The aim was to find the biaxial strain in the (100) plane at which the minimum direct gap of Al2GaN3 (C222) reached 3.684 eV, within 0.020 eV. Each run was an r2SCAN calculation in VASP 6.6.1. The calculations could be set up only at the following settings: 0, +1, +2 and +3 %.

A first run was made at 0 %, giving 3.827 eV. The value from the first run, made at the edge of the available settings, was too high. This left settings on one side only. +2 % came next and gave 3.564 eV. A straight line through the last two runs reached the target at about +1.1 %. The nearest available setting was +1 %, which gave 3.690 eV. Since this lay within the tolerance, the search was complete.